### Searching among crystals of four elements for a given mean nearest-neighbour distance

The search concerns 11 crystals of four elements. The aim is to find one with a mean nearest-neighbour distance of 2.7193 Å ± 0.0300 Å, calculating the candidates one at a time with PBE+D4 in CP2K.

The mean atomic mass of each candidate is already known and is listed below.

```json
[
  {"candidate": "AlGa2In3Sb6 (P31m)", "mean atomic mass (u)": 103},
  {"candidate": "AlBBiAs (P3m1)", "mean atomic mass (u)": 80},
  {"candidate": "Rb2SrZnF6 (P4/mmm)", "mean atomic mass (u)": 44},
  {"candidate": "CaLiAlAs2 (Pmmm)", "mean atomic mass (u)": 45},
  {"candidate": "Li4CS6O (P31m)", "mean atomic mass (u)": 21},
  {"candidate": "CsLaAl2As2 (Pm)", "mean atomic mass (u)": 79},
  {"candidate": "Mg4Zn3CdTe8 (R3m)", "mean atomic mass (u)": 89},
  {"candidate": "AlGa3In2Sb6 (P31m)", "mean atomic mass (u)": 100},
  {"candidate": "MgZn3CdTe5 (R3m)", "mean atomic mass (u)": 97},
  {"candidate": "Al3Ga3PN5 (Cm)", "mean atomic mass (u)": 33},
  {"candidate": "NaAg2PS4 (I-4)", "mean atomic mass (u)": 50}
]
```

Earlier results for crystals of four elements show that those with a higher mean atomic mass mostly have a larger mean nearest-neighbour distance. This guides the choice. The search starts with Rb2SrZnF6, which gives 2.3293 Å. This is too low, so a crystal with a higher mean atomic mass is next: AlBBiAs, with 80 u. It gives 2.2606 Å. The result for AlBBiAs moved away from the target, against the rule of thumb. The mean atomic mass is evidently not all that counts. The search continues. A value below the target calls for a higher mean atomic mass. The choice is AlGa2In3Sb6, whose mean atomic mass is 103 u, and its result is 2.7147 Å. The result matches the target of 2.7193 Å within the tolerance. This crystal is the one looked for.